Worked exercise: searching elemental crystals for a given elastic constant C44

Among 8 elemental crystals, one with an elastic constant C44 of 30.85 GPa, within 2.00 GPa, is to be found. Candidates are calculated one by one with vdW-DF2 in SIESTA. Before the search, we gather the mean nearest-neighbour distance of each candidate from earlier calculations into a table.

| candidate | structure | mean nearest-neighbour distance (Å) |
|---|---|---|
| W | bcc | 2.80 |
| Mg | hcp | 3.18 |
| Mg | bcc | 3.09 |
| Sr | bcc | 4.05 |
| Ta | bcc | 2.92 |
| Si | diamond | 2.41 |
| Sr | fcc | 4.14 |
| Li | fcc | 3.00 |

Since earlier results for elemental crystals show the elastic constant C44 mostly falling as the mean nearest-neighbour distance rises, we choose candidates with this in mind.

1. We start with Ta. The calculation gives 62.56 GPa.
2. We are above the target, so we move to Mg (bcc), with a larger mean nearest-neighbour distance of 3.09 Å. Its result is 30.14 GPa.

This is the crystal we were looking for, so the search ends after two runs.